Finding the share of Si replaced by Sn that gives SiGe (zinc blende) a chosen density

This protocol describes a search for the share of Si replaced by Sn at which the density of SiGe (zinc blende) equals 4.426 g/cm³ within 0.080 g/cm³. All runs use r2SCAN+SOC in the unnamed plane-wave code. In this protocol, the allowed settings are fixed to 0, 25, 75 and 100 %. Intermediate settings cannot be run.

We start at 0 % and obtain 3.923 g/cm³. Because the opening run was made at an extreme setting and already gave a value that is too low, the search can only move in one direction. We continue with 75 %, which yields 5.248 g/cm³. From a linear estimate through the two most recent runs, the target should lie at about 28 %. The next run is at 25 %, the nearest available setting, and gives 4.457 g/cm³. This lies within the tolerance around the target of 4.426 g/cm³, so the search ends after three runs.